Finding the thickness of a film with (110) faces that gives AlN (zinc blende) the wanted ionisation energy

Goal: find the thickness of a film with (110) faces that brings the ionisation energy of AlN (zinc blende) to 5.293 eV within 0.003 eV, using BLYP calculations in SIESTA. Before these calculations, all structures had been relaxed with r2SCAN. My runs are limited to 6.2, 9.3, 12.4 and 15.5 Å.

A first calculation at 15.5 Å yields 5.282 eV.

I began at one end of the available settings. The value was too low, so the only settings left to try were on one side, and I continued with 12.4 Å. It gave 5.284 eV.

That step went the right way but not far enough, so I moved on to 9.3 Å. It gives 5.292 eV.

This value is acceptable, and I stopped the search.

For reference, I have collected all runs in the table that follows, in the order in which they were made.

```
thickness (Å),ionisation energy (eV)
15.5,5.282
12.4,5.284
9.3,5.292
```